Question: at which pressure does the maximum zone-centre phonon frequency without LO shift of SnPBr (P3m1) reach 300 cm⁻¹, within 1 cm⁻¹? Answered by calculations with rVV10 in VASP 6.6.1. Available settings for the runs: 0, 0.5, 1 and 2 GPa. No other values can be run.

At 0 GPa the first run gives 289 cm⁻¹. The starting setting was the end of the available range, and its value was too low. The search can move in one direction only. Next: 1 GPa, giving 294 cm⁻¹. From a linear estimate through the last two points, the target lies at about 2.20 GPa. The nearest setting available is 2 GPa, which gives 300 cm⁻¹. Search complete after three runs: 2 GPa, with 300 cm⁻¹.